# Share of Th replaced by Sc needed for a given volume per atom in Th (fcc)

Search over share of Th replaced by Sc for Th (fcc). Target volume per atom: 26.525 Å³ ± 0.300 Å³. Method PET-MAD-S 1.6, program UPET. The available settings are 0, 50, 75 and 100 %, and no others can be run.

At 100 % the result is 25.381 Å³.

Starting at an end of the range gave a value that was too low. That leaves settings on one side only. The next run uses 50 % and gives 28.646 Å³.

The last two runs put the target at about 82 % on a straight line. The closest setting, 75 %, gives 26.695 Å³.

This is within tolerance of the target, so the search ends.